Question: which of 15 crystals of space group P3m1 that contain arsenic has a maximum zone-centre phonon frequency without LO shift of 224.72 cm⁻¹, within 10.00 cm⁻¹? We calculate the maximum zone-centre phonon frequency without LO shift one candidate at a time, using PET-OMat-S in UPET. For each candidate, the bulk modulus is known from earlier calculations. The table lists these values.

```
candidate   bulk modulus (GPa)
Al2InSbAs2               53.51
AlGaInAs3                57.18
Ga3InAs2N2               73.40
Ga2BiAs                  43.01
In3AsPN                  62.84
GaIn2As2N                63.31
Ga3AsPN                  80.24
Ga2InAsN2                94.26
ScAlIn2As4               52.62
B3AsPN                  165.21
In6SbAs4P                46.48
Al3AsPN                  87.28
Al2GaAs2N                75.39
AlGa4InAs6               57.30
Al3Sb2As                 53.16
```

Among crystals of space group P3m1 that contain arsenic, a higher bulk modulus mostly goes with a higher maximum zone-centre phonon frequency without LO shift. This comes from earlier results. It helps us pick the next candidate. The first candidate is GaIn2As2N. Its maximum zone-centre phonon frequency without LO shift comes out as 528.74 cm⁻¹. Since the value is too high, we look for a lower bulk modulus. Ga2BiAs has 43.01 GPa. It gives 221.13 cm⁻¹. The result is close enough to the target. So this crystal is the one we wanted.